# How the strain along [100] under uniaxial stress must be set to reach the wanted minimum direct gap in HfSnO4 (Cmmm)

Problem: at which strain along [100] under uniaxial stress does the minimum direct gap of HfSnO4 (Cmmm) reach 2.04 eV, to within 0.02 eV? This is answered by calculations with optB88-vdW in CP2K. Restrict the search to -2.4, -1.2, 0, +1.2 and +2.4 %, since these are the only settings at which runs can be carried out.

Starting at +2.4 %, the calculation gives 1.98 eV.

Since the first run was already at an end of the range and came out too low, all remaining settings lie on one side. +1.2 % is next and gives 2.05 eV.

The result agrees with the target of 2.04 eV within the tolerance, so no further runs are needed.

By interpolation, the setting for exactly 2.04 eV is about +1.37 %.